# Finding the strain along [1-100] under uniaxial stress that gives NaNbN2 (R-3m) a chosen density

This search looks for the strain along [1-100] under uniaxial stress that gives NaNbN2 (R-3m) a density of 4.774 g/cm³. The tolerance is 0.004 g/cm³. Each run uses MACE-MPA-0 in MACE 0.3.16. Settings are fixed in advance. They are -1, 0, +1 and +2 %, and runs are possible at these only.

A first calculation at 0 % gives 4.832 g/cm³.
So far the result is too high. Since stretching a crystal usually lowers its density, the search moves to +2 %. That run gives 4.775 g/cm³.
The result meets the target of 4.774 g/cm³ within the tolerance. The search stops after two runs.